**Which pressure yields the wanted mean nearest-neighbour distance in AlCuF4 (P-43m)**

At what pressure does the mean nearest-neighbour distance of AlCuF4 (P-43m) reach 1.709 Å, within 0.001 Å? Calculations with LDA in CP2K 2026.2 answer this. Only 0, 2, 4 and 6 GPa are open to calculation.

The first run, at 0 GPa, gives 1.728 Å. So far the result is too high. We know that pressure usually brings the atoms closer together. That points to 2 GPa, which gives 1.718 Å.

The linear estimate from the last two runs is about 3.8 GPa. We take 4 GPa, the nearest available, and obtain 1.709 Å. This meets the target, 1.709 Å, within the tolerance. The search took three runs.